### Screening crystals that contain oxygen for a target density

The question is which of 10 crystals that contain oxygen has a density of 6.24 g/cm³, within 0.10 g/cm³. The density is calculated with LAK in VASP 6.6.1, one candidate after the other. Each candidate's mean atomic mass is already known. It is listed below.

| candidate | structure | mean atomic mass (u) |
|---|---|---|
| Ba2LaRuO6 | P-1 | 61 |
| GeO2 | Fd-3m | 35 |
| Ge2O3 | P2_1/c | 39 |
| BaSb2O6 | P-31m | 53 |
| SrNbO3 | cubic perovskite | 46 |
| LuSiO | R-3m | 73 |
| MgZn3O4 | Pmm2 | 36 |
| TeO2 | P4_12_12 | 53 |
| CaHfO3 | cubic perovskite | 53 |
| BaSrHfPbO6 | F-43m | 71 |

In earlier results for crystals that contain oxygen, the mean atomic mass and the density mostly rise together. A higher mean atomic mass points to a higher density. This guides the search. The search begins with LuSiO, which gives 7.30 g/cm³. The result is above the target. Next is Ba2LaRuO6, whose mean atomic mass is lower, at 61 u. It gives 6.27 g/cm³. The search is complete. This is the crystal it was looking for.